Which of 11 crystals of space group F-43m has a density of 8.7 g/cm³, within 0.2 g/cm³? The density is calculated with PBEsol in SIESTA, one candidate at a time.

Each candidate's mean atomic mass is given below. It does not need to be calculated:

| candidate | mean atomic mass (u) |
|---|---|
| MgZnGa4O8 | 35.47 |
| LiMgInNi | 51.19 |
| SrSeO4 | 38.43 |
| MgAl4CdO8 | 26.62 |
| SrLaNbZnO6 | 48.08 |
| Li2GaRh | 46.63 |
| Zn2AuGe | 100.09 |
| LiMgPtSn | 86.26 |
| BaSeO4 | 46.72 |
| BaSrZnWO6 | 57.02 |
| TiAlFeCo | 47.41 |

In earlier results for crystals of space group F-43m, crystals with a higher mean atomic mass mostly show a higher density. That is the rule used here to select candidates.

The search begins with BaSrZnWO6, whose density is 7.3 g/cm³.

Since the result is too low, we pick a crystal with a higher mean atomic mass, namely LiMgPtSn (86.26 u), and get 8.6 g/cm³.

This crystal matches the target of 8.7 g/cm³ within the tolerance, so it is the one we were looking for.